Among 11 crystals with the antifluorite structure, the aim is one with an effective electron mass of 0.224 mₑ, give or take 0.006 mₑ. The effective electron mass is calculated with r2SCAN in GPAW for one candidate after another. For every candidate, the minimum direct gap is known from previous calculations:

```
candidate  minimum direct gap (eV)
Li2Te                         3.78
K2O                           2.78
K2Se                          2.71
Mg2Pb                         0.74
Rb2Te                         2.49
Li2Se                         4.03
K2Te                          2.65
Mg2Si                         2.48
Mg2Ge                         1.66
Li2S                          4.87
Rb2S                          2.75
```

Earlier results for crystals with the antifluorite structure show that those with a larger minimum direct gap mostly have a larger effective electron mass as well, which helps guide the choice. Starting with K2Te, the calculation gives 0.316 mₑ. Since the value is above the target, Mg2Pb follows, its minimum direct gap of 0.74 eV being smaller. It returns 0.226 mₑ. This is the crystal the search was looking for, found after two runs.